# Search over biaxial strain in the (010) plane for the volume per atom of Zn3PbTe2Se2 (Cm)

Zn3PbTe2Se2 (Cm), volume per atom. Want 28.539 Å³, within 0.080 Å³. Will scan biaxial strain in the (010) plane. PBEsol calculations in VASP. We can compute at -2.4, -1.2, 0, +1.2 and +2.4 % and at no other settings.

First calculation at -2.4 % gives 26.917 Å³.

Value too low at this point. Stretching a crystal usually gives it more volume, so we try -1.2 % next. The run gives 27.270 Å³.

A line through the last two points hits the target near +3.1 %. Closest option is +2.4 %. Got 28.491 Å³.

The result is within the tolerance. The search is finished after three runs.